This search aims to find which of 16 crystals that contain sulfur reaches a band gap of 1.028 eV, to within 0.100 eV. The calculations use HSE06 in VASP, one crystal after another. Before these calculations, the crystal structures had been relaxed with a different method, PBE. The table below lists the mean atomic mass of each candidate, which is already known.

| candidate | mean atomic mass (u) |
|---|---|
| TaNbCu2S6 (Pmc2_1) | 59 |
| Ba2ZnSO6 (Fm-3m) | 47 |
| Cs2BaHfS4 (P-3m1) | 89 |
| Tl2SnAs2S6 (P-3) | 79 |
| BaS2 (C2/c) | 67 |
| Hg4TeSeS2 (P3m1) | 134 |
| SrIn2S4 (Cccm) | 64 |
| Mg3CdSeS3 (Amm2) | 45 |
| NaCrP2S7 (C2) | 33 |
| CuSbS2 (Pnma) | 62 |
| ZnHgSeS (R3m) | 94 |
| ScCuS2 (P3m1) | 43 |
| TaVS5 (Pmn2_1) | 56 |
| Zn5TeSe2S2 (I-4m2) | 68 |
| NaInS2 (R-3m) | 50 |
| MgCdTeS (R3m) | 74 |

For crystals that contain sulfur, previous calculations show that those with a higher mean atomic mass usually have a smaller band gap, and the search makes use of this trend. The calculation begins with NaCrP2S7 and returns 2.816 eV. That is too high, so the next candidate should have a higher mean atomic mass: Tl2SnAs2S6, with 79 u. It gives 1.718 eV. The value lies above the target. A higher mean atomic mass is needed, and ZnHgSeS, with 94 u, gives 1.119 eV. That is within the tolerance, so this crystal is the one the search was looking for, found after three runs.